I looked for the strain along [010] under uniaxial stress at which the minimum direct gap of SiGe2SnO8 (Pm) hits 2.690 eV (tolerance 0.020 eV), using rSCAN in VASP 6.6.1. Geometries come from an earlier relaxation with PBEsol. Runs are only available at -4.5, -3, -1.5 and 0 %.

A first run at 0 % gives 2.447 eV. The value from the first run, at the edge of the available settings, is too low. That leaves one direction only, and -3 % gives 2.680 eV. That is within the tolerance, so the search stops here.